For HfSiS (P4/nmm), the share of Si replaced by Ge required to bring the shear modulus to 91.68 GPa, within 0.60 GPa, was established by a series of PBEsol calculations with VASP. Only the settings 0, 25, 50, 75 and 100 % could be sampled in the calculations.

The search was started at 0 %, where 104.09 GPa was found. The first run sat at the edge of the available settings and exceeded the target. The search therefore moved inward to 50 %, where the result was 98.00 GPa. A further step in the same direction was taken to 100 %, because the previous one had fallen short. This gave 91.68 GPa. This result agrees with the target within the tolerance, so that no further runs were required.